# Worked example: which biaxial strain in the (100) plane yields the wanted in-plane stress for Mg2AlCuSe4 (I-42m)

We want the biaxial strain in the (100) plane at which Mg2AlCuSe4 (I-42m) has an in-plane stress of 1.43 GPa. A deviation of up to 0.20 GPa is acceptable. The calculations use PBEsol in GPAW 26.7.0. Only the settings -3, -1.5, +1.5 and +3 % are available for the calculations.

The first run is at +1.5 %. It gives 0.81 GPa.

We have a value that is too low. It is known that more stretching needs more tensile stress. That points the search toward +3 %. With +3 % we obtain 1.56 GPa. The tolerance is met. The search took two runs.